A target shear modulus among crystals that contain tantalum

Which of 13 crystals that contain tantalum has a shear modulus of 48 GPa, within 6 GPa? We calculate the shear modulus with PET-OMat-S in UPET, one candidate after another.

The table below collects the formation energy of every candidate from earlier calculations.

| candidate | structure | formation energy (eV/atom) |
|---|---|---|
| TaNbAl12W2 | Pmmm | -0.2562 |
| Ta4CN2 | I-4m2 | -0.8627 |
| TaNbRu2 | P4mm | -0.2535 |
| TiTa2VGe4 | P2/m | -0.0588 |
| HfTa2Si6 | C222 | -0.4530 |
| Ta3NbSi4C8 | I-4m2 | 0.1671 |
| TaW7N8 | Fmm2 | -0.3402 |
| Ta3Nb3W2 | Pmmm | -0.0064 |
| TaNb2C3 | C2/c | -0.5643 |
| Ta2WC3 | I4/mmm | -0.3274 |
| Ta3Ga | Pm-3n | -0.0945 |
| TaNbAl6 | C2/m | -0.3702 |
| Ta2NbCN2 | Amm2 | -0.8858 |

The choice follows a trend from earlier results for crystals that contain tantalum: where the formation energy is higher, the shear modulus is mostly lower.

Our first calculation, for TiTa2VGe4, gives a shear modulus of 41 GPa. To bring the result up, we take a crystal with a lower formation energy, namely Ta3Ga at -0.0945 eV/atom. Its result is 45 GPa. The result matches the target within the tolerance, which identifies this crystal as the one sought.